Finding the thickness of a film with (11-20) faces that gives ThCd2 (P6/mmm) a wanted mean nearest-neighbour distance

For ThCd2 (P6/mmm), the mean nearest-neighbour distance is to be brought to 3.0708 Å, within 0.0050 Å, by choosing the thickness of a film with (11-20) faces. Calculations with r2SCAN+D3(BJ)-ATM in the unnamed plane-wave code at different settings settle the question. Calculations are available only at 5, 7.5, 10 and 12.5 Å, so the answer has to be chosen from among these settings.

At 5 Å, the first run gives a value of 3.1897 Å. We started at one end of the available settings, and the value there is too high. Only the settings on the opposite side can help, so the next run uses 10 Å and yields 3.0576 Å. With the target between the values at 5 Å and 10 Å, a run at 7.5 Å in between is the natural next step. It yields 3.0712 Å. With this result inside the tolerance, the search is finished.

The following table gathers the runs from the steps above, kept in the sequence in which they were made.

<table>
<tr><th>thickness (Å)</th><th>mean nearest-neighbour distance (Å)</th></tr>
<tr><td>5</td><td>3.1897</td></tr>
<tr><td>10</td><td>3.0576</td></tr>
<tr><td>7.5</td><td>3.0712</td></tr>
</table>